Searching among crystals that contain hafnium for a target refractive index

Which of these 8 crystals that contain hafnium has a refractive index of 1.931, within 0.030? We calculate the refractive index with r2SCAN+D3(BJ) in the unnamed plane-wave code, one candidate at a time.

The following table gives the minimum direct gap for each candidate, as obtained in earlier calculations.

| candidate | minimum direct gap (eV) |
|---|---|
| La2MgHfO6 (R-3) | 5.016 |
| HfZnO3 (R-3) | 4.928 |
| HfSiSe4 (I4_1/amd) | 1.342 |
| Zr3HfO8 (P-42m) | 4.816 |
| HfSiO4 (I4_1/amd) | 6.409 |
| HfSiS4 (I4_1/amd) | 2.244 |
| ZrHf2S6 (P-3m1) | 1.828 |
| MgHfO3 (R-3) | 5.644 |

The search is guided by a trend seen in earlier results for crystals that contain hafnium, where a larger minimum direct gap mostly goes with a lower refractive index. We begin with HfSiS4, which gives 2.753. Since we are above the target, we move to a larger minimum direct gap. The candidate is MgHfO3 (5.644 eV), and it gives 1.927. With 1.927, MgHfO3 is within range of 1.931. The search took two runs.